Searching crystals of three elements for a chosen minimum direct gap

The question is which of 11 crystals of three elements reaches a minimum direct gap of 1.450 eV, to within 0.100 eV. Each candidate is calculated separately with MN12-SX, using VASP. The structures used here are not relaxed with the same method. They were relaxed earlier with r2SCAN.

The following table shows each candidate with its known mean atomic mass.

```
candidate     structure  mean atomic mass (u)
CaAl2C2           P-3m1                  23.6
AlGaSe2          I4/mcm                  63.7
SrAl2C2           P-3m1                  33.1
VZn2N3           Cmc2_1                  37.3
HfInAu     half-Heusler                 163.4
TaZn2N3          Cmc2_1                  59.0
AlGaTe2          I4/mcm                  88.0
Zn2PN3           Cmc2_1                  34.0
AlGaS2           I4/mcm                  40.2
SrBi2O6           P-31m                  66.8
AlPS4               I-4                  31.0
```

For crystals of three elements, earlier results give a useful rule: when the mean atomic mass is higher, the minimum direct gap is mostly smaller. The choice below follows this rule.

We start with SrBi2O6, which gives 2.908 eV.

Too high. Following the rule of thumb, we pick AlGaTe2, with a higher mean atomic mass of 88.0 u. The result is 1.381 eV.

The value is within the tolerance. This crystal is therefore the one sought, and the search ends after two runs.